Out of 15 crystals with the rock-salt structure, we want the one with a volume per atom of 38.94 Å³, within 1.00 Å³. Candidates are calculated in turn with SevenNet-l3i5, using SevenNet 0.13.0.

The mean atomic mass of each candidate is already known and listed here.

```
candidate	mean atomic mass (u)
GdN	85.6
LiBr	43.4
LaP	84.9
LaN	76.5
TlBr	142.1
NdSb	133.0
ScSb	83.4
InN	64.4
KCl	37.3
BeO	12.5
NdO	80.1
TaP	106.0
AlN	20.5
CrTe	89.8
SrO	51.8
```

For crystals with the rock-salt structure, earlier results point to a pattern: when the mean atomic mass is higher, the volume per atom is mostly larger as well. We choose candidates with that in mind. For CrTe, the first candidate, the volume per atom is 23.40 Å³. Too low, which points to a higher mean atomic mass. TlBr, at 142.1 u, gives 38.58 Å³. That is close enough to 38.94 Å³. This crystal is the answer, and the search took two runs.